Tuning the volume per atom of SrHfO3 (cubic perovskite) by pressure

Question: at which pressure does the volume per atom of SrHfO3 (cubic perovskite) come to 13.677 Å³, within 0.030 Å³? I answer it with PBE calculations in SIESTA. Only 0, 2, 4 and 8 GPa can be computed, so I stay with those.

At 0 GPa the result is 14.300 Å³. Current result: too high. Because pressure lowers the volume per atom, the next setting is 2 GPa. It gives 14.132 Å³.

From a straight line through the last two runs: about 7.4 GPa. Next run at 8 GPa, the closest I can use. Result: 13.677 Å³. This is close enough to 13.677 Å³. The search ends after three runs.